# Sr2BrN (R-3m) and its lattice parameter c: a scan of share of Sr replaced by Ba

To find the share of Sr replaced by Ba giving Sr2BrN (R-3m) a lattice parameter c of 22.2813 Å (tolerance 0.0900 Å), a series of PET-OMAD-S calculations was carried out in UPET. Calculations are available only at 0, 25, 50, 75 and 100 %.

The first run, at 100 %, gives 23.5327 Å. With the first result too high at an end of the range, only one side of the settings was left to try. Setting 50 % came next and yielded 22.8448 Å. A straight line through the last two runs reaches the target at about 9 %. The nearest available setting is 0 %, which gives 21.7735 Å. The last two runs, joined by a straight line, reach the target at approximately 24 %. The next run is therefore at 25 %, which gives 22.2989 Å. This lies within the tolerance, so the search ends here.

Each calculation mentioned above appears in the following table, ordered as it was run.

| share replaced (%) | c (Å) |
|---|---|
| 100 | 23.5327 |
| 50 | 22.8448 |
| 0 | 21.7735 |
| 25 | 22.2989 |